A crystal with a set minimum direct gap among crystals of two elements

The aim is to find, among 9 crystals of two elements, one with a minimum direct gap of 1.093 eV, within 0.200 eV. Candidates are calculated one by one with HSE06 in VASP. All calculations use structures previously relaxed with PBE.

The mean atomic mass is already known for every candidate:

| candidate | structure | mean atomic mass (u) |
|---|---|---|
| Al2O3 | R-3c | 20.39 |
| MgO | Pm-3n | 20.15 |
| Si3N4 | I-43d | 20.04 |
| PtAs2 | Pa-3 | 114.97 |
| CuCl | rock salt | 49.50 |
| CdF2 | P4_2/mnm | 50.14 |
| LaAs | zinc blende | 106.92 |
| NaSb | P2_1/c | 72.38 |
| TiO2 | P3_221 | 26.62 |

Earlier results for crystals of two elements show that a higher mean atomic mass mostly goes with a smaller minimum direct gap. This guides the choice.

The search starts with MgO, which gives 4.443 eV.

Since the result lies above the target, NaSb comes next, with a higher mean atomic mass of 72.38 u. Its value is 1.065 eV.

The search ends here. This crystal meets the target of 1.093 eV.